# Locating a target value of effective electron mass among crystals of space group R3m

This section describes a search among 9 crystals of space group R3m for an effective electron mass of 0.085 mₑ (tolerance 0.010 mₑ). Candidates were calculated sequentially with mBJ in VASP. The crystal structures had previously been relaxed with PBE. Each candidate's minimum direct gap is already known from earlier calculations, and the values are tabulated as follows.

| candidate | minimum direct gap (eV) |
|---|---|
| GaInP2 | 1.50 |
| Mg2Cd3Te4Se | 1.61 |
| KNbS3 | 1.73 |
| Al3InP4 | 2.62 |
| HfSiC2 | 1.97 |
| Mg2Zn3O5 | 3.10 |
| ZnHgTeSe | 0.48 |
| ZrSnPb2O6 | 3.89 |
| LiGaS2 | 2.80 |

The choice of the next candidate draws on earlier results for crystals of space group R3m, in which a larger minimum direct gap was mostly accompanied by a larger effective electron mass. We began with LiGaS2, obtaining an effective electron mass of 0.458 mₑ. Since the result is too high, a candidate with a smaller minimum direct gap was selected, namely ZnHgTeSe (0.48 eV), which gives 0.082 mₑ. This crystal is therefore the one sought, and the search ends here.